## Matching a wanted density within crystals of space group Cm

Here 13 crystals of space group Cm are checked one at a time for a density of 3.158 g/cm³, to within 0.200 g/cm³, using PET-OMAD-S in UPET. The candidates and their known mean atomic mass are as follows.

```
candidate	mean atomic mass (u)
Ti4Mo4C5	48.9
Hg6TeSe2S3	132.1
Zn5SeS4	53.4
Ga3B3Sb4As2	73.2
Cd3Te2Se	111.9
Cu3Ag2Pt	100.2
SiGe3Sn2	80.6
VW2Si3Ge3	80.1
Al4As3P	45.5
CuAg2C3S3N3	37.8
Si2GeSnC2	45.3
Cd6HgTe6Se	122.8
ZnCd3Se4	89.8
```

For crystals of space group Cm, the mean atomic mass and the density have mostly risen together in earlier results. So we pick candidates with that in mind.

1. First up is Al4As3P, with a density of 3.393 g/cm³.
2. That is above the target. A crystal with a lower mean atomic mass should help, so Si2GeSnC2 (45.3 u) is next, giving 4.971 g/cm³.
3. This time the mean atomic mass misled, and the result for Si2GeSnC2 moved away from the target. The search goes on. Since the result is too high, we turn to CuAg2C3S3N3, which has a lower mean atomic mass (37.8 u). It gives 3.177 g/cm³.

This is the one. No further candidates are needed.